**Search among crystals that contain vanadium for a specified shear modulus**

A crystal with a shear modulus of 31 GPa, within a tolerance of 3 GPa, is sought among 11 crystals that contain vanadium. Calculations are performed one crystal at a time, with SevenNet-0 in SevenNet.

The table below lists the volume per atom of the candidates, as determined in earlier calculations.

| candidate | volume per atom (Å³) |
|---|---|
| ZrVIrSi2 (I-4m2) | 15.54 |
| TaNb3V2C6 (C2/m) | 10.65 |
| TiVO4 (Cmcm) | 12.52 |
| VMo2N (P6_3/mmc) | 12.47 |
| VCr5Si2 (P-4m2) | 11.73 |
| Nb2VSnO8 (Imm2) | 12.23 |
| Ta2VN3 (Amm2) | 10.42 |
| VSn3TeS7 (R3m) | 24.23 |
| TaVCN (R-3m) | 10.04 |
| VNiSiGe (Pm) | 13.90 |
| NbVSi4 (C2/m) | 13.91 |

The choice of candidates is guided by earlier results for crystals that contain vanadium, in which a larger volume per atom mostly goes with a lower shear modulus.

Nb2VSnO8 was calculated first and yielded 59 GPa. Since the value was above the target, ZrVIrSi2 was tried next, with a larger volume per atom of 15.54 Å³. The result was 29 GPa. This crystal reproduces 31 GPa within the tolerance and is therefore the one that was looked for.